Task: find the biaxial strain in the (001) plane at which the band gap of Li2O (antifluorite) reaches 4.738 eV, within 0.008 eV. Each trial is a PBEsol calculation in Quantum ESPRESSO. You may choose from -2, -1, 0, +1 and +2 %, and no other settings are possible.

The search begins at 0 %, which gives 4.891 eV.

This is too high, and a single run does not show which way to go, so a second run is made at +2 %. It gives 4.735 eV.

This result lies within the tolerance, and the search ends here.